# Looking among crystals of space group P4/mmm for one with the wanted elastic constant C11

Among 10 crystals of space group P4/mmm, I looked for one with an elastic constant C11 of 151 GPa to within 7 GPa. The calculations were done with PET-OMat-S in UPET 0.3.1, one candidate at a time.

We already have the mean nearest-neighbour distance of each candidate from earlier calculations. I have listed them here:

\begin{tabular}{lr}
\hline
candidate & mean nearest-neighbour distance (Å) \\
\hline
Al2CuAg & 2.76 \\
Co2AgIr & 2.66 \\
MoSeO2 & 2.06 \\
BaSrTa2O6 & 2.21 \\
Ti2Fe4SnC & 2.45 \\
LaCrSO2 & 2.25 \\
Ta4Co4NiRu & 2.61 \\
Sr2VPtO6 & 2.12 \\
MnFe3Co2 & 2.45 \\
Al3CoCu2 & 2.53 \\
\hline
\end{tabular}

Among crystals of space group P4/mmm, a larger mean nearest-neighbour distance has mostly gone with a lower elastic constant C11 in earlier results. That helped decide which candidate to try.

The first calculation, for BaSrTa2O6, gave 343 GPa.

Too high, so the search moved to a larger mean nearest-neighbour distance. The next candidate, Co2AgIr with 2.66 Å, gave 246 GPa.

That is too high, so the next candidate has a larger mean nearest-neighbour distance: Al2CuAg, with 2.76 Å. It gave 154 GPa.

Since that is close enough to 151 GPa, this crystal is the one the search was meant to find, and the search ends after three runs.